## Dependence of the volume per atom of NbMoS4 (P-6m2) on the biaxial strain in the (0001) plane

At what biaxial strain in the (0001) plane does the volume per atom of NbMoS4 (P-6m2) come to 17.826 Å³, within 0.050 Å³? To find out, calculations were run with LDA in GPAW. Calculations are available only at the settings -1.2, 0, +1.2 and +2.4 %.

At -1.2 %, the first calculation yields 17.137 Å³. The value so far is too low. Since stretching a crystal usually gives it more volume, the next run used +1.2 %, which gave 17.856 Å³. This meets the target of 17.826 Å³ within the tolerance, and the search concludes after two runs. Between the runs, an interpolated estimate gives about +1.10 % as the setting for exactly 17.826 Å³.